Refractive index of MgO (rock salt) as a function of share of Mg replaced by Zn

The aim is to find the share of Mg replaced by Zn at which MgO (rock salt) has a refractive index of 2.22, within 0.03. Method: PBEsol in VASP. The search is limited to 0, 25, 50, 75 and 100 %, as runs at other settings are not possible.

Starting at 0 % gives 1.78. Starting at the extreme setting left a value that is too low. Every remaining setting lies on one side. The next run uses 50 % and gives 2.07. By a straight line through the last two points, the target lies at about 76 %. 75 % is the nearest setting and gives 2.20. The result lies within the tolerance, so no further run is needed.